Finding the strain along [010] under uniaxial stress that gives Pb3O4 (Pbam) a desired band gap

This section seeks the strain along [010] under uniaxial stress at which Pb3O4 (Pbam) attains a band gap of 1.24 eV, to within 0.01 eV, using r2SCAN+rVV10 as implemented in the unnamed code. Calculations are available only at 0, +1.5, +3 and +4.5 %, so the answer can be given only in terms of these settings.

A first calculation at 0 % gives a value of 1.26 eV. The opening run used a setting at the limit of the range, and its value turned out to be too high. This left only one side of the range open, so the search moved on to +3 %, where the value was 1.21 eV. The last two runs, joined by a straight line, suggest that the target lies at about +1.2 %. The next run therefore uses +1.5 %, the nearest setting available, and gives 1.24 eV. Since this agrees with the target of 1.24 eV within the tolerance, no further runs are needed.